Biaxial strain in the (001) plane required for a target density in MnAl2Co (P4/mmm)

Calculations with PW91 in VASP are used to find the biaxial strain in the (001) plane at which MnAl2Co (P4/mmm) has a density of 5.59 g/cm³, within 0.01 g/cm³. The available settings are limited to -2.4, -1.2, 0, +1.2 and +2.4 %.

A first run is made at 0 % and gives 5.75 g/cm³. The value obtained so far is too high. Since stretching a crystal usually lowers its density, +2.4 % was run next, and 5.59 g/cm³ was obtained. The target of 5.59 g/cm³ is thereby met within the tolerance. No further runs are needed.